Biaxial strain in the (001) plane as a means of setting the density of ScNbO4 (P2/c)

We determine the biaxial strain in the (001) plane at which the density of ScNbO4 (P2/c) reaches 4.78 g/cm³ to within 0.01 g/cm³, using r2SCAN calculations performed with VASP 6.6.1. In the present work, only the settings -2, -1, 0, +1 and +2 % were accessible to calculation.

The search starts at -2 % and returns 4.90 g/cm³. The current value is too high. As stretching a crystal usually lowers its density, the appropriate next setting is -1 %, for which the calculation returned 4.84 g/cm³. A straight line through the last two runs reaches the target at approximately 0.0 %. The nearest available setting, 0 %, gives 4.78 g/cm³. This falls within the tolerance, and the search is accordingly concluded.